For Au3Pd3Sn2 (Pmm2), we look for the pressure at which the lattice parameter c comes to 5.01 Å, allowing 0.01 Å either way. We use PET-OMat-S in UPET for each calculation. The available settings are 0, 4, 8 and 12 GPa, and runs can only be done at these values.

For a start, we try 0 GPa, which gives 5.12 Å. So far the value is too high. Here some physics helps: pressure usually shortens the lattice parameters. Following that, we try 4 GPa and get 5.06 Å. A straight line through the last two runs reaches the target at about 7.3 GPa. The nearest setting available is 8 GPa, and it gives 5.01 Å. This falls within the tolerance, so the search is finished.